Among 14 crystals of space group R3, we look for one with a minimum optical phonon frequency of 116.8 cm⁻¹, to within 6.0 cm⁻¹. Candidates are calculated one after another with MACE-MPA-0+D3(BJ) in MACE 0.3.16. The mean atomic mass is already known for each candidate and is listed below.

\begin{tabular}{lr}
\hline
candidate & mean atomic mass (u) \\
\hline
Mg2TiGeO6 & 26.51 \\
LaSc2GaO6 & 39.45 \\
Sc2AlGaO6 & 28.26 \\
Li2TiTeO6 & 28.53 \\
BiSbI6 & 136.52 \\
TiNiCl6 & 39.91 \\
LaGaB2O6 & 32.62 \\
LuAlGa2O6 & 43.74 \\
YAlGa2O6 & 35.13 \\
Cd2GeSnO6 & 51.22 \\
AlFeBi2O6 & 59.68 \\
NaLiNb2Se6 & 68.96 \\
Si3Ge3N8 & 29.59 \\
Lu3GaO6 & 69.06 \\
\hline
\end{tabular}

In earlier results for crystals of space group R3, the mean atomic mass and the minimum optical phonon frequency mostly move in opposite directions: a higher mean atomic mass, a lower minimum optical phonon frequency. This trend guides the search among the candidates. The search begins with Cd2GeSnO6, which gives 66.8 cm⁻¹. Too low, so a lower mean atomic mass is chosen: Mg2TiGeO6, at 26.51 u. Result: 186.6 cm⁻¹. From the last two results, a straight line places the target near a mean atomic mass of 40.91 u. Nearest among those left: TiNiCl6 (39.91 u). Result: 95.2 cm⁻¹. Linear estimate: mean atomic mass about 36.74 u. Nearest remaining candidate: YAlGa2O6, 35.13 u. Result: 139.0 cm⁻¹. Since the value exceeds the target, we move to a higher mean atomic mass and take LaSc2GaO6, whose mean atomic mass is 39.45 u. The result is 119.3 cm⁻¹. This crystal meets the target 116.8 cm⁻¹ within the tolerance, so it is the one sought. The search ends after five runs.